## Finding the biaxial strain in the (100) plane that gives CoNiCuPt (Pmmm) a chosen volume per atom

At which biaxial strain in the (100) plane does the volume per atom of CoNiCuPt (Pmmm) reach 11.70 Å³, within 0.01 Å³? We answer this with calculations using LDA in the unnamed code. For this question, the set of allowed settings is fixed: -1.5, -0.75, 0, +0.75 and +1.5 %.

Starting at 0 %, the calculation gives 11.56 Å³. The next run uses +0.75 % and gives 11.63 Å³. This choice follows from two facts: the value so far is too low, and stretching a crystal usually gives it more volume. A linear estimate from the last two runs puts the target near +1.50 %. We use the closest available setting, +1.5 %. It gives 11.69 Å³. This is within the tolerance, so the search ends.

The following table summarizes every run above, listed in the sequence in which it was done.

| strain (%) | volume per atom (Å³) |
|---|---|
| 0 | 11.56 |
| 0.75 | 11.63 |
| 1.5 | 11.69 |